Finding the biaxial strain in its plane that gives NiSb2Te4 (single layer) the film height we want

So, for NiSb2Te4 (single layer): which biaxial strain in its plane brings its film height to 10.33 Å, to within 0.03 Å? We'll work it out with PBE, using SIESTA 5.4.2. Keep in mind that the choices are 0, +1, +2 and +3 %. We can't do a run at any other setting.

Starting at 0 %, we get 10.60 Å. Too high on the first try, and that was at the end of the range, so there is nothing further in that direction. We go to +1 %, which comes out at 10.48 Å. The linear estimate from the last two runs puts the target at about +2.3 %. At +2 %, the nearest option, we get 10.38 Å. The last step went the right way but not far enough, so we go further, to +3 %. That gives 10.25 Å. No available setting hits the target. The results for +2 % and +3 %, which are next to each other, lie on either side of 10.33 Å, but both fall outside the tolerance. The closest is +2 %, with 10.38 Å. Linear interpolation between them gives about +2.4 %.